The question is which biaxial strain in its plane gives V2BrClO2 (single layer) a mean nearest-neighbour distance of 2.140 Å, within a tolerance of 0.001 Å. Each step is a calculation with PBE, carried out in GPAW. Runs are available at 0, +0.8, +1.6 and +2.4 % and at no other settings.

A first calculation at 0 % yields 2.130 Å.

So far the result is too low. Physics offers a guide here: stretching a crystal usually moves its atoms apart. Following that hint, the next run uses +1.6 % and yields 2.134 Å.

That moved in the right direction without quite getting there, and a run further on at +2.4 % gives 2.140 Å.

That falls inside the tolerance, which brings the search to a close.